Target: a Young's modulus of 429.69 GPa, within 10.00 GPa. Candidates: 9 crystals of space group Cm that contain nitrogen. Method: PET-MAD-S 1.6 in UPET, one crystal per run.

The table below lists the volume per atom of each candidate, taken from earlier calculations.

```
candidate   volume per atom (Å³)
Al2GaSbN2                   14.7
Al6GaAs6N                   20.6
HfTi5CN5                    10.1
Y2ScAlGaN5                  11.9
HfTi5C3N3                   10.2
WMo2N3                      10.0
AlGa5N6                     11.2
Al2GaPN2                    13.4
Al2GaAsN2                   13.8
```

Earlier results for crystals of space group Cm that contain nitrogen show that those with a larger volume per atom mostly have a lower Young's modulus. We use this to guide the choice of the next candidate.

We start with Al2GaAsN2. It gives 200.51 GPa.

Since the value is too low, the next choice is HfTi5CN5, whose volume per atom of 10.1 Å³ is smaller. It yields 389.93 GPa.

That is below the target, so the next candidate should have a smaller volume per atom: WMo2N3, whose volume per atom is 10.0 Å³. It gives 431.56 GPa.

That result is within the tolerance, so this crystal is the one sought.